# Search across crystals that contain germanium for a given mean nearest-neighbour distance

This workflow searches 12 crystals that contain germanium for a mean nearest-neighbour distance of 2.743 Å, accepting results within 0.020 Å. Each candidate is calculated in turn with WC in GPAW. Each candidate's mean atomic mass has already been determined and is shown in the following table.

| candidate | structure | mean atomic mass (u) |
|---|---|---|
| BaGaGeH | P3m1 | 70.17 |
| YCrGe3 | P6_3/mmc | 71.76 |
| GeSn2Pb | P3m1 | 129.31 |
| Ni2SiGe | P2_1/m | 54.53 |
| PtGeTeS | R3m | 106.84 |
| LiBe2Ge2 | P4/nmm | 34.04 |
| Fe6SiGeSn | P-6 | 61.61 |
| Mg8SiGe3 | Pm-3m | 36.70 |
| LaCo2Ge2 | I4/mmm | 80.41 |
| ZrCo6Si4Ge2 | P3m1 | 54.03 |
| SiGeO4 | Cmmm | 27.45 |
| Si5Ge | P-3m1 | 35.51 |

The search draws on a trend seen in earlier results for crystals that contain germanium, where a higher mean atomic mass mostly comes with a larger mean nearest-neighbour distance.

The first candidate is LaCo2Ge2, with a calculated mean nearest-neighbour distance of 2.502 Å. The result lies below the target. We therefore move to a higher mean atomic mass and try PtGeTeS (106.84 u), which gives 2.621 Å. As the value falls short of the target, a crystal with a higher mean atomic mass is chosen next. This is GeSn2Pb, at 129.31 u, and the result is 2.751 Å. As this falls within the tolerance, the search ends with this crystal after three runs.